At which pressure does the mean nearest-neighbour distance of Ru (hcp) come to 2.654 Å, within 0.001 Å? This is determined with PBE in CP2K. No settings other than 0, 2.5, 5 and 10 GPa were considered in the runs.

The first calculation, at 0 GPa, results in 2.660 Å. So far the value is too high. 2.5 GPa is tried next, since pressure usually brings the atoms closer together. It gives 2.654 Å. This is within the tolerance, and the search is ended.